Finding a crystal with a set effective hole mass among crystals that contain magnesium

Which of 10 crystals that contain magnesium has an effective hole mass of 0.49 mₑ, within 0.06 mₑ? The effective hole mass is calculated with PBE in CP2K 2026.2, one candidate at a time. The calculations use structures relaxed previously with PBEsol. The candidates and their band gaps, as obtained in earlier calculations:

```
candidate,structure,band gap (eV)
Ba3MgS4,Pm-3m,0.712
Mg3CdO4,Pm,1.730
Mg2SiGeN4,Pc,3.446
MgZnCd2Te4,I-4,1.289
Mg3ZnSi4N8,P1,3.795
Mg5ZnO6,C2/m,3.563
SrCaMg4Bi4,P2/m,0.556
MgHgW2O8,P2,2.454
Mg4Si2GeSnN8,P1,2.954
MgZn5S6,P3m1,2.244
```

Guide for the choice: in earlier results for crystals that contain magnesium, the effective hole mass was mostly larger where the band gap was larger.

1. Starting with MgHgW2O8, the effective hole mass comes out at 2.06 mₑ.
2. Too high, so next comes a crystal with a smaller band gap: SrCaMg4Bi4, at 0.556 eV. It gives 0.11 mₑ.
3. From the last two results, a linear estimate puts the target near a band gap of 0.926 eV. The next candidate is therefore Ba3MgS4, with 0.712 eV. It gives 0.47 mₑ.

That is the crystal sought. Search complete after three runs.